AlBPN (P3m1): the pressure for a given minimum direct gap

At which pressure does the minimum direct gap of AlBPN (P3m1) reach 2.48 eV, within 0.02 eV? Calculations with G0W0@PBE in VASP 6.6.1 answer this. Before these calculations, all crystal structures had been relaxed with PBEsol. Results can be obtained at 0, 2, 4 and 8 GPa only.

At 8 GPa, the first calculation gives 2.51 eV. The first run used a setting at one end of the range. Its value was too high. Only settings on one side remain. The next run uses 2 GPa. It gives 2.39 eV. The target lies somewhere between the runs at 2 GPa and 8 GPa. Next comes a run at 4 GPa, which gives 2.43 eV. The results for 4 GPa and 8 GPa lie on either side of 2.48 eV. These are neighbouring settings. Neither falls within the tolerance. The closer result comes from 8 GPa: 2.51 eV. A straight line between them would reach 2.48 eV near 6.5 GPa.